Finding the strain along [010] under uniaxial stress that gives Fe5CoNiPt (P4/mmm) a wanted transverse strain

Using PBEsol in VASP 6.6.1, the transverse strain of Fe5CoNiPt (P4/mmm) is calculated at several values of the strain along [010] under uniaxial stress until it comes to -0.69 %, within 0.07 %. The calculations are limited to -1.6, -0.8, +0.8 and +1.6 %, and no other settings are possible.

We start at -0.8 % and obtain 0.38 %. The value so far is too high. Since a crystal that is stretched in one direction usually shrinks across it, the next setting should lie on the side that corrects this, so the next run uses +1.6 %. It gives -0.73 %. That is close enough to the target -0.69 %, and the search ends after two runs. An interpolation of the runs gives about +1.514 % for exactly -0.69 %.